In this section, the biaxial strain in the (001) plane was sought at which the density of TaAs (I4_1md) reached 12.23 g/cm³ to within 0.01 g/cm³. The runs were made with PBEsol in GPAW 26.7.0. No settings other than -0.8, 0, +0.8 and +1.6 % could be used for the runs.

A first run was made at 0 %. It gave 12.42 g/cm³.

The current result was too high. As stretching a crystal usually lowers its density, the setting was moved to +1.6 %, where the value came out at 12.23 g/cm³.

With this value inside the tolerance, the search was complete after two runs.